Take MoTe2 (single layer). We change its biaxial strain in its plane until the film height is 4.114 Å, within 0.005 Å. The calculations are PET-OMAD-S, done in UPET. Nothing between the listed points is computed. The available settings are 0, +0.8, +1.6 and +3.2 %.

Start with 0 %. The value comes out at 4.137 Å. With the extreme setting yielding an excessive value in the first run, the remaining candidates all lie on a single side. The subsequent calculation at +1.6 % returns 4.084 Å. The last two runs define a straight line. That line reaches the target around +0.69 %. So we go to +0.8 %, which gives 4.111 Å. That result falls inside the tolerance. The search ends here, with three runs in total.